### Screening of bismuth-doped crystals for change in volume per atom

Which of 9 bismuth-doped crystals has a change in volume per atom of 1.099 %, to within 0.100 %? To answer this, the change in volume per atom is calculated for individual candidates in turn, using r2SCAN in the unnamed plane-wave code. Earlier calculations provide the distance to the site's neighbours for each candidate. These values are given in the following table.

```
candidate	crystal structure	defect	mean distance to neighbours (Å)
Al2Ga4Sb5As	P3m1	Bi-doped, cell of 48 atoms	2.702
Si9Sn5	R3m	Bi-doped, cell of 42 atoms	2.759
TiMo3N4	P-6m2	Bi-doped, cell of 32 atoms	2.430
Zr3Ti3SiGe2	P-62m	Bi-doped, cell of 54 atoms	2.909
MnPt3	Cu3Au type	Bi-doped, cell of 32 atoms	2.862
Ti3Nb2CN4	Cm	Bi-doped, cell of 30 atoms	2.340
MgZn2Te3	Imm2	Bi-doped, cell of 30 atoms	3.129
GeNi2O4	spinel	Bi-doped, cell of 28 atoms	2.295
BaTe	rock salt	Bi-doped, cell of 32 atoms	3.574
```

For bismuth-doped crystals, earlier results indicate that the change in volume per atom is mostly smaller where the distance to the site's neighbours is larger. This trend is used to select the next candidate.

The initial candidate is Bi-doped BaTe, which gives 0.364 %. With the result too low, a candidate with a smaller distance to the site's neighbours is selected, namely Bi-doped Zr3Ti3SiGe2 at 2.909 Å. It yields 1.100 %. This is the crystal in question, and no further candidates are examined.